The runs below search 10 crystals of four elements for one whose effective hole mass is 2.55 mₑ, allowing 0.09 mₑ either way. Each run covers one candidate and uses r2SCAN in the unnamed plane-wave code. The following table collects the band gap of the candidates, as found in earlier calculations.

| candidate | structure | band gap (eV) |
|---|---|---|
| Mg3ZnCd2Te6 | P31m | 1.852 |
| MgGaInTe4 | I-4 | 1.795 |
| BaSc2B2O7 | R32 | 4.641 |
| Mg5HgSe2S4 | Cm | 2.068 |
| Zn2Cd2HgS5 | R3m | 1.054 |
| LiTi2BiO6 | R3 | 3.062 |
| YInCO | P6_3mc | 1.445 |
| GaB5Sb2As4 | Cm | 0.495 |
| HfCd2SnO6 | R3 | 2.596 |
| AlInAg2Te4 | P222_1 | 1.037 |

Among crystals of four elements, earlier results suggest that a larger band gap mostly goes with a larger effective hole mass. The search uses this to choose the next candidate. For the first candidate, MgGaInTe4, the calculation gives 0.32 mₑ. To bring the result up, the search picks a crystal with a larger band gap: LiTi2BiO6 (3.062 eV). It gives 2.15 mₑ. Too low, so the next choice is BaSc2B2O7, whose band gap is larger (4.641 eV). The result is 2.48 mₑ. This crystal meets the target of 2.55 mₑ, which ends the search.